This work finds, by PBEsol calculations with Quantum ESPRESSO, the thickness of a film with (110) faces for which the minimum direct gap of AlP (zinc blende) equals 2.36 eV to within 0.04 eV. Within this study, simulations are restricted to 3.9, 7.7, 11.6 and 15.5 Å.

At 7.7 Å, the initial calculation yields 1.72 eV. The value falls short of the target. Since a single run gives no direction, we try 11.6 Å next, obtaining 1.63 eV. Since the previous step moved away from the target, the search turns to 3.9 Å, yielding 2.34 eV. After three runs, 3.9 Å is found to give 2.34 eV, which meets the target of 2.36 eV.